Picking from crystals of two elements the crystal closest to a target effective electron mass

Target: an effective electron mass of 0.38 mₑ, give or take 0.01 mₑ. Candidates: 8 crystals of two elements. Method: HSE06 in the unnamed plane-wave code, one crystal per run. The crystal structures were relaxed beforehand with PBEsol, a different method from the one used here.

Here is the minimum direct gap of each candidate, known from earlier calculations:

| candidate | minimum direct gap (eV) |
|---|---|
| SnO2 (P2_1/c) | 2.2 |
| GeO2 (P2_1/c) | 5.0 |
| SiO2 (P2_1/c) | 7.6 |
| Sr3As2 (R-3c) | 1.5 |
| Sr3As2 (P-3m1) | 1.4 |
| Y2Se3 (P-3m1) | 2.3 |
| Sr3As2 (Fdd2) | 1.6 |
| Sr3As2 (Immm) | 0.7 |

For crystals of two elements, earlier results point one way: a larger minimum direct gap mostly comes with a larger effective electron mass. The choice of candidate follows this.

Starting with Sr3As2 (Immm), we get an effective electron mass of 0.19 mₑ. The result is below the target, so we move to a larger minimum direct gap. Y2Se3 has 2.3 eV and gives 0.38 mₑ. That settles it. This crystal is the one looked for.